The question is which of 13 films with (11-20) faces reaches an ionisation energy of 5.35 eV, with a tolerance of 0.10 eV. PBEsol calculations in VASP 6.6.1 test one candidate at a time.

Earlier calculations supply the band gap for all candidates, which are listed here.

```
candidate            crystal structure                    film  band gap (eV)
AlGaIn2Sb4(11-20)                 P3m1                  11.2 Å          0.867
B10As2P3N5(11-20)                    –  7 Å, As at the surface          0.205
BaTaSbO6(11-20)                   P312                   8.1 Å          2.380
Zn2Si2Sb2AsP(11-20)                  –   8 Å, P at the surface          0.362
GaSiO3(11-20)                    P-31m                   9.4 Å          3.267
In4AsP2N(11-20)                    R3m                   6.1 Å          0.563
Cs2TiPCl(11-20)                  P-6m2                   4.3 Å          0.192
GaCuTeS(11-20)                     R3m                   4.0 Å          1.685
HgCdSe2(11-20)                    P3m1                   8.7 Å          1.095
Al2AsP(11-20)                      R3m                  15.8 Å          0.975
Cd2HgTeS2(11-20)                  P3m1                   4.3 Å          1.730
AlIn2Sb2N(11-20)                  P3m1                   4.1 Å          1.515
Mg5Si5As8P2(11-20)                   –  10 Å, P at the surface          0.455
```

Earlier results for films with (11-20) faces link band gap and ionisation energy: where the band gap is larger, the ionisation energy is mostly higher. This rule guides the search.

Zn2Si2Sb2AsP(11-20) comes first. Its ionisation energy is 4.97 eV. That is too low, so a crystal with a larger band gap comes next: In4AsP2N(11-20), with 0.563 eV. It gives 5.04 eV. A linear estimate puts the target near a band gap of 1.453 eV, so AlIn2Sb2N(11-20), the nearest remaining at 1.515 eV, comes next. The result is 5.19 eV. By a straight line through the last two results, the target lies at a band gap of roughly 2.530 eV. Next is BaTaSbO6(11-20) (2.380 eV), with a result of 7.30 eV. A straight line through the last two results puts the target at a band gap of about 1.581 eV. Of those left, GaCuTeS(11-20) comes nearest (1.685 eV), and it gives 5.40 eV. It is therefore the crystal that was sought, and no further candidates need checking.